Volume per atom of GaIn3As2P2 (Amm2) as a function of pressure

At which pressure does the volume per atom of GaIn3As2P2 (Amm2) come to 25.32 Å³, within 0.05 Å³? Runs with CHGNet 0.3.0 in the chgnet package were made to find out. The set of settings was fixed in advance at 0, 0.5, 1 and 2 GPa, so runs could be made at these values only.

A first run at 0 GPa gave 26.33 Å³. With the value so far too high, the search moved to the side indicated by the physics, because pressure lowers the volume per atom. The run at 1 GPa gave 25.79 Å³.

A linear estimate from the last two runs put the target at about 1.87 GPa. The run was made at 2 GPa, the nearest available, and gave 25.32 Å³. The result fell within the tolerance, and no further runs were needed.

The runs were made in the following order.

| pressure (GPa) | volume per atom (Å³) |
|---|---|
| 0 | 26.33 |
| 1 | 25.79 |
| 2 | 25.32 |